Calculations with SCAN in VASP 6.6.1 were run for Mg2PCl (R3m) to find the biaxial strain in the (0001) plane giving a band gap of 0.613 eV, within 0.002 eV. Structural relaxation had been carried out earlier with PBE, and the relaxed structures were used as given. Calculations were possible only at -2.4, -1.2, 0, +1.2 and +2.4 %, so the search was restricted to these settings.

Starting at 0 %, the calculation returned 0.595 eV. Because the value was too low and one run could not tell the direction, the next run was placed at -2.4 %. It gave 0.523 eV.

The last step went the wrong way, so the next run was made on the other side, at +1.2 %. It gave 0.608 eV. Since the last step had not gone far enough, the next run was at +2.4 %. The result was 0.617 eV. The search ended without a match. Between +1.2 % and +2.4 %, which are neighbours among the available settings, the result crossed 0.613 eV, yet neither value was close enough. Of the two, +2.4 % was closer with 0.617 eV. Interpolating linearly gave an estimate of about +1.9 %.